The aim is to find, among 10 crystals that contain selenium, one with a minimum direct gap of 0.71 eV within 0.04 eV. Candidates are calculated one at a time with AM05 in Quantum ESPRESSO. Before these calculations, the structures were relaxed with r2SCAN, which is not the method used here. Known values of the mean atomic mass for the candidates are as follows.

| candidate | structure | mean atomic mass (u) |
|---|---|---|
| ZnPbSeS | Pmm2 | 95.90 |
| LaSeO | Cmce | 77.96 |
| Zn5TeSeS3 | Imm2 | 62.97 |
| Ge3Se4O2 | P1 | 62.86 |
| La2Se2S | P-3m1 | 93.56 |
| LaCuSeO | P4/nmm | 74.36 |
| Zn2SeS | P3m1 | 60.45 |
| Li2In2SeS3 | C2 | 52.33 |
| Ge7Te6Se | R3 | 96.64 |
| Pb3TeSe2 | C2/c | 151.19 |

Among crystals that contain selenium, a higher mean atomic mass has in earlier results mostly gone with a smaller minimum direct gap. The search makes use of this. The calculation for Ge3Se4O2, the first candidate, gives a minimum direct gap of 1.53 eV. The value lies above the target. The next candidate has a higher mean atomic mass: Ge7Te6Se, at 96.64 u, which gives 0.71 eV. This lies within the tolerance of the target, and the crystal is the one looked for. The search ends after two runs.